Calculations with PET-OMat-S in UPET 0.3.1 are used to find the biaxial strain in the (001) plane at which the in-plane stress of SiGe5N8 (Pm) equals -5.869 GPa within 1.000 GPa. The available settings are -3, -1.5, +1.5 and +3 %. No other setting can be run.

Starting at +1.5 %, the result is 4.938 GPa.

It is known that more stretching needs more tensile stress. Because the current value is too high, the next run used -1.5 % and obtained -5.585 GPa.

This is within the tolerance. The search is complete after two runs.